We search 11 crystals that contain germanium for a volume per atom of 12.84 Å³, within 0.80 Å³, calculating one candidate at a time with PBEsol in the unnamed plane-wave code. The mean atomic mass is known for all candidates. The table collects it.

```
candidate	mean atomic mass (u)
Ba2SiGeO6 (Fm-3m)	47.1
Si4GeSn3 (Pm-3m)	67.6
Li2WGeO6 (P4/m)	36.6
HfSi2Ge3 (Cm)	75.4
GeSn2Te2Se2 (C2/m)	103.3
NbW4Si7Ge3 (Cm)	82.9
ScGeSbSe4 (I-4m2)	79.3
HfTaGe (I4/mmm)	144.0
Ge3Sb4 (P6_3/m)	100.7
GeSn5 (Cm)	111.0
Zr3Mn3Ir3Si2Ge (Imm2)	95.3
```

For crystals that contain germanium, earlier results link a higher mean atomic mass to a larger volume per atom in most cases. We let this steer the search. We start with ScGeSbSe4, whose volume per atom comes out at 24.13 Å³. We need a lower value, so we choose Li2WGeO6, with a lower mean atomic mass of 36.6 u. Its result is 10.09 Å³. A linear estimate from the last two results points to a mean atomic mass of about 45.0 u. We take Ba2SiGeO6, at 47.1 u the closest remaining candidate, and obtain 11.32 Å³. Linear estimate: a mean atomic mass of about 60.1 u. Among the remaining crystals, Si4GeSn3 (67.6 u) comes nearest, and its result is 20.74 Å³. The four runs do not produce a match. We expect the wanted crystal to have a mean atomic mass between 47.1 u and 67.6 u, based on the results so far and the guiding rule, yet no untried candidate falls between these values. The closest result remains 11.32 Å³, for Ba2SiGeO6.